We searched among 13 crystals of three elements for one with a minimum direct gap of 6.03 eV, within 0.20 eV, calculating the minimum direct gap of one candidate at a time with PBE0 in VASP. Before these calculations, the crystal structures had been relaxed with r2SCAN+D3(BJ).

The mean atomic mass of each candidate was already known and was listed in the table below.

```
candidate          mean atomic mass (u)
NbCl3O (P4_2/mnm)                    43
MgTiO3 (P4mm)                        24
ScInSe3 (P3m1)                       79
ScHO2 (Cmc2_1)                       19
MgTiS3 (P4mm)                        34
GaB5N6 (P-62m)                       17
MgTiSe3 (P4mm)                       62
InB5N6 (P-62m)                       21
ScHO2 (Pnma)                         19
Mo4Se7S (Pm)                         81
AlB5N6 (P-62m)                       14
ScHO2 (P2_1/m)                       19
ScB5N6 (P-62m)                       15
```

The choice was guided by earlier results for crystals of three elements: among them, a higher mean atomic mass mostly came with a smaller minimum direct gap. The first candidate was InB5N6, whose minimum direct gap came out as 5.29 eV. The value lay below the target, so the search moved to a lower mean atomic mass. For AlB5N6, with 14 u, the calculation gave 5.93 eV. This crystal met the target within the tolerance, and the search ended after two runs.